### Finding the biaxial strain in the (001) plane that gives La3Sc3Tl2C2 (P-4m2) a chosen mean nearest-neighbour distance

My aim was to find the biaxial strain in the (001) plane for which the mean nearest-neighbour distance of La3Sc3Tl2C2 (P-4m2) comes to 2.612 Å with an accuracy of 0.003 Å. I did this with PET-OMat-S in UPET. I could only run the calculations at -3, -1.5, 0, +1.5 and +3 %.

My first run, at 0 %, gave 2.598 Å. Because stretching a crystal usually moves its atoms apart, and my value was too low, I tried +3 % next and obtained 2.629 Å. I drew a straight line through my last two results, which crosses the target near +1.4 %. The nearest setting available was +1.5 %, giving 2.613 Å. The result is within the tolerance, which ended the search after three runs.

All of the runs from this section are summarised below in the order they were made.

```
strain (%),mean nearest-neighbour distance (Å)
0,2.598
3,2.629
1.5,2.613
```